# Pressure as a means of setting the Debye temperature of ZrInCu2 (Heusler)

The aim is to find the pressure at which ZrInCu2 (Heusler) has a Debye temperature of 348 K, to within 1 K. Calculations were carried out with PBEsol in VASP. Only the following settings can be computed: 0, 2, 4, 6 and 8 GPa.

Starting at 0 GPa, the calculation returns 336 K.

With the first run at the outermost setting and its value too low, only settings on the opposite side are left to consider. The next run, at 2 GPa, gives 344 K.

Continuing beyond the last setting to 4 GPa gives 351 K, as the previous step had not gone far enough.

The results for 2 GPa and 4 GPa, which are neighbours among the available settings, lie on opposite sides of 348 K, and neither is within the tolerance. The closest result is that of 4 GPa, namely 351 K. Drawing a straight line between the two results, the target is met at about 3.1 GPa.